Task: find the biaxial strain in the (001) plane that gives InP (zinc blende) a strain normal to the plane of -2.30 %, within 0.20 %. The answer comes from SCAN calculations done in GPAW. The available settings are -2, -1, +1 and +2 %, and no others can be run.

At -2 %, the first value is 2.10 %. So far the result is too high. It is known that a crystal that is stretched in a plane usually gets thinner across it. This points to -1 % as the next setting, which gives 1.06 %. A linear estimate from the last two runs points to about +2.2 %. The closest setting on offer is +2 %. It gives -2.17 %. This result is close enough to the target, so no further run is needed.